I searched 12 crystals of space group R-3m that contain nitrogen for one with a shear modulus of 76.36 GPa, allowing 5.00 GPa either way. The shear modulus of each candidate came from a separate SevenNet-l3i5 calculation in SevenNet.

Here is the formation energy of each candidate, taken from earlier calculations:

| candidate | formation energy (eV/atom) |
|---|---|
| ZrHf3N4 | −1.780 |
| Hf3Ge3N8 | −0.748 |
| Zr2Hf2C3N | −1.183 |
| Zr2HfTi2N5 | −1.717 |
| Hf2Ti2CN3 | −1.567 |
| ZrGeN2 | −0.414 |
| Ti4AlN5 | −1.651 |
| GeSnN2 | 0.540 |
| ZrCr3N4 | −0.721 |
| Al4InN5 | −0.848 |
| InCu2N | 0.549 |
| YInN2 | −0.771 |

Among crystals of space group R-3m that contain nitrogen, a higher formation energy has mostly gone with a lower shear modulus in earlier results. I used that to guide the choice.

I started with Hf3Ge3N8, which gives 103.18 GPa.

Too high, so the next choice is a crystal whose formation energy is higher. That is ZrGeN2, at −0.414 eV/atom, and it comes out at 26.32 GPa.

A linear estimate from the last two runs gives a formation energy of roughly −0.631 eV/atom. The nearest crystal still available is ZrCr3N4 (−0.721 eV/atom), with a result of 73.55 GPa.

This crystal is the answer, since its result is within the tolerance of the target.